To find the share of Mg replaced by Zn at which MgWN2 (P6_3/mmc) has a lattice parameter a of 2.900 Å (within 0.001 Å), I ran a series of PET-OMAD-S calculations with UPET 0.3.1. Keep in mind that the available settings are limited to 0, 25, 50, 75 and 100 %.

The search begins at 100 %, which gives 2.889 Å. The first run used the setting at the very end of the range, and its result was too low, so the search continued with the settings on the only side left, beginning with 75 %. It gave 2.891 Å. Since the value moved the right way but fell short, 25 % comes next and gives 2.897 Å. The last step went the right way but not far enough, so the next run is further on at 0 %, giving 2.900 Å. This is close enough to the target of 2.900 Å, and the search ends after four runs.